**Screening films that contain nitrogen for a given ionisation energy**

The question is which of 11 films that contain nitrogen reaches an ionisation energy of 5.43 eV, with a tolerance of 0.08 eV. PBEsol calculations in Quantum ESPRESSO 7.5 test one candidate at a time.

Earlier calculations give the mean nearest-neighbour distance of each candidate, as listed below.

| candidate | crystal structure | film | mean nearest-neighbour distance (Å) |
|---|---|---|---|
| Al3Ga2InN6(010) | Cm | 4.8 Å | 1.854 |
| Sc2AlGa3N6(10-10) | P31m | 9.9 Å | 1.921 |
| ScGaN2(010) | Pmc2_1 | 11.8 Å | 1.976 |
| AlGaIn2N4(11-20) | R3m | 5.0 Å | 1.936 |
| Sc5InN6(100) | C2/m | 9.5 Å | 2.119 |
| Y2ScInN4(110) | P4mm | 4.7 Å | 2.218 |
| Hf2AgN3(11-20) | R-3m | 9.8 Å | 2.042 |
| La2BiN(100) | P4/nmm | 9.5 Å | 2.512 |
| Sc3InN4(110) | P4/mmm | 9.0 Å | 2.188 |
| AlBPN(11-20) | P3m1 | 4.7 Å | 1.682 |
| Ca2IN(11-20) | R-3m | 3.8 Å | 2.460 |

The choice rests on earlier results for films that contain nitrogen, in which a larger mean nearest-neighbour distance mostly comes with a lower ionisation energy.

The first calculation, for AlGaIn2N4(11-20), gives 5.06 eV. Since the value is too low, Sc2AlGa3N6(10-10) follows, with its smaller mean nearest-neighbour distance of 1.921 Å. The result is 4.25 eV. The result for Sc2AlGa3N6(10-10) moved away from the target, against the rule of thumb, so mean nearest-neighbour distance is not all that counts. The search goes on. Since the value is too low, AlBPN(11-20) follows, with its smaller mean nearest-neighbour distance of 1.682 Å. The result is 5.44 eV. Its result matches the target of 5.43 eV within the tolerance, and the search stops after three runs.